### Search over biaxial strain in the (0001) plane for a wanted mean nearest-neighbour distance of Ga6AsP5 (P3m1)

Here the biaxial strain in the (0001) plane is varied until the calculated mean nearest-neighbour distance of Ga6AsP5 (P3m1) lies within 0.0010 Å of 2.4081 Å. All runs use PBE in Quantum ESPRESSO. Calculations are limited to a fixed set of settings, namely -1, 0, +1 and +2 %.

At 0 %, the starting point, the result is 2.3968 Å.

It is known that stretching a crystal usually moves its atoms apart. With the value so far too low, the workflow continues on the side this indicates and calculates +1 %, which yields 2.4036 Å.

Drawing a straight line through the two most recent results puts the target near +1.7 %, so the next run uses the closest available setting, +2 %, and obtains 2.4082 Å.

The result is within the tolerance, so the workflow accepts it and stops the search.

Taken together, the runs described in this section are summarised below in the order in which they were made.

\begin{tabular}{lr}
\hline
strain (\%) & mean nearest-neighbour distance (Å) \\
\hline
0 & 2.3968 \\
1 & 2.4036 \\
2 & 2.4082 \\
\hline
\end{tabular}